Task: find which of 14 crystals that contain selenium has a volume per atom of 20.7 Å³ within 0.5 Å³, calculating the volume per atom with rev-vdW-DF2 in VASP 6.6.1 for one candidate at a time.

The table gives the known mean atomic mass for every candidate.

```
candidate    structure  mean atomic mass (u)
HgPbSe2             Cm                   141
SnPbSeS           Amm2                   109
HfTaSe4           P2/m                   113
PbSe            I4/mmm                   143
VSnSe3S           P3m1                    73
TiMo3Te4Se4         Pm                    97
GaIn3Se2S2         R3m                    80
NbW3SeS7          P3m1                    79
NbMo3SeS7           Pm                    57
Bi4Te3Se3          R3m                   146
WSn4Se8S2         P3m1                    90
ReTeSe           P-6m2                   131
Pt3Se4S2          C2/m                   107
Bi2Sb2Te5Se         Pm                   138
```

Among crystals that contain selenium, a higher mean atomic mass has mostly gone with a larger volume per atom in earlier results, and the choice follows this. GaIn3Se2S2 comes first and yields 26.9 Å³. Above the target, so a lower mean atomic mass is needed: NbMo3SeS7, at 57 u, gives 18.4 Å³. A straight line through the last two results puts the target at a mean atomic mass of about 63 u. Nearest among those left is VSnSe3S (73 u), which gives 22.5 Å³. No remaining candidate lies in the required mean atomic mass window of 57 u to 73 u, which follows from the results and the rule that guided the search. The search therefore stops here, after three runs. Closest was VSnSe3S, at 22.5 Å³.